The aim was to find the biaxial strain in the (0001) plane at which WMoN2 (P-3m1) attained a density of 12.085 g/cm³ within 0.020 g/cm³. Calculations were performed with SevenNet-l3i5 in SevenNet 0.13.0. Only the settings 0, +1.2, +2.4 and +3.6 % were available for the calculations.

A first calculation was performed at 0 % and yielded 12.410 g/cm³. The value obtained so far was too high. Since stretching a crystal usually lowers its density, the search moved to +1.2 %, which gave 12.230 g/cm³. A linear estimate from the last two runs placed the target near +2.2 %. The run at +2.4 %, the closest available setting, yielded 12.075 g/cm³. The target of 12.085 g/cm³ was thus met within the tolerance, and no further runs were made.